For Ge2CO2 (I-4m2), which biaxial strain in the (001) plane gives a band gap of 2.869 eV, within 0.009 eV? We answer this with calculations in GPAW 26.7.0, using HSE06@PBE. All structures had first been relaxed with PBE+D3(BJ), and the calculations were then done on them. Only the settings -3, -2, -1 and 0 % are available for calculation.

Starting at 0 %, we obtain 2.741 eV. With the first run already at an end of the range and its value too low, there was just one direction left to go. Moving that way to -1 % gave 2.801 eV. A linear estimate from the last two runs puts the target at roughly -2.1 %. We therefore run at -2 %, the closest available setting, and obtain 2.852 eV. The direction was right, but the step fell short, so we continue to -3 %. The result is 2.896 eV. The target of 2.869 eV lies between the results for -3 % and -2 %, which are neighbouring settings, yet neither result falls within the tolerance. The closer of the two is -2 %, with 2.852 eV. A straight line between the two results reaches the target at about -2.4 %.